Setting the uniaxial stress of Ti4NbCrN6 (P-3m1) by strain along [0001] under uniaxial stress

The aim is to find the strain along [0001] under uniaxial stress at which Ti4NbCrN6 (P-3m1) has a uniaxial stress of -2.059 GPa to within 0.400 GPa, using PBEsol in VASP 6.6.1. We can carry out calculations at -1, -0.5, +0.5 and +1 %, and at no other settings.

A first calculation at +1 % yields 3.599 GPa.

The value so far is too high. Since more stretching needs more tensile stress, the next run uses +0.5 %, which gives 1.835 GPa.

A straight line through the last two runs reaches the target at about -0.60 %. The nearest available setting is -0.5 %, which gives -1.817 GPa.

With -1.817 GPa at -0.5 %, the target of -2.059 GPa is met after three runs.